**Finding the pressure that gives ZrHf2MoN4 (P4mm) a set volume per atom**

The task was to find the pressure that brought the volume per atom of ZrHf2MoN4 (P4mm) to 11.310 Å³, within 0.010 Å³. Calculations were done with r2SCAN in VASP 6.6.1. The available runs covered 0, 2, 4 and 6 GPa and no other settings.

We started at 0 GPa, which gave 11.398 Å³. Because pressure lowers the volume per atom, and the value so far was too high, we moved to 2 GPa. It gave 11.312 Å³. That result lay close enough to the target of 11.310 Å³, so no further runs were made.